## Screening crystals of space group Imm2 for a target formation energy

A search was undertaken among 8 crystals of space group Imm2 for a formation energy of -2.838 eV/atom, within 0.030 eV/atom. Candidates are treated individually, with MACE-MPA-0 in MACE.

The mean nearest-neighbour distance of each candidate is known from earlier calculations and is listed below.

```
candidate  mean nearest-neighbour distance (Å)
Mg2Zn3Te5                               2.7140
YScInN3                                 2.3092
AlGa2As2N                               2.1490
Zn3Te2Se                                2.5577
TaReTe2S2                               2.5194
CaZn2TeS2                               2.5038
TiNbVN3                                 2.0933
LaAl2BiO6                               2.0218
```

Within crystals of space group Imm2, earlier results suggest that the formation energy is mostly higher where the mean nearest-neighbour distance is larger. The candidates are chosen with this in mind. The first candidate is TiNbVN3, whose formation energy comes out as -1.246 eV/atom. Because the result is too high, a candidate with a smaller mean nearest-neighbour distance followed, namely LaAl2BiO6 with 2.0218 Å. The calculated value is -2.832 eV/atom. This identifies the crystal sought, and no further candidates need to be examined.